## The search for a specified ionisation energy among films that contain aluminium

We look among 8 films that contain aluminium for one with an ionisation energy of 5.681 eV, within 0.050 eV. The candidates are calculated one after the other with PW91, using VASP. Before these calculations, the structures were relaxed with PBE. The table below lists the band gap of each candidate, taken from earlier calculations.

| candidate | crystal structure | film | band gap (eV) |
|---|---|---|---|
| Al2O3(001) | C2/m | 22.0 Å | 2.820 |
| AlN(10-10) | wurtzite | 8.1 Å | 2.494 |
| Sc5AlN6(100) | C2/m | 6.7 Å | 0.468 |
| LaAlO3(100) | I4/mcm | 10.8 Å | 3.756 |
| Al3SbAs2(010) | Imm2 | 18.8 Å | 0.619 |
| LiAlO2(11-20) | R-3m | 12.7 Å | 3.575 |
| GaAlAs2(100) | Pmn2_1 | 8.1 Å | 1.549 |
| Ga3AlAs4(010) | Cm | 10.2 Å | 0.844 |

Since earlier results for films that contain aluminium show the ionisation energy mostly to be higher when the band gap is larger, the candidates are chosen with this in mind. The search begins with Ga3AlAs4(010), for which the calculation gives 5.078 eV. That is too low, so the next candidate is a crystal with a larger band gap: GaAlAs2(100), whose band gap is 1.549 eV. It gives 5.408 eV. Assuming a straight line through the last two results gives an estimated band gap of 2.132 eV. Of the candidates still open, AlN(10-10), with 2.494 eV, is closest. It gives 5.682 eV. This crystal meets the requirement, and the search is complete.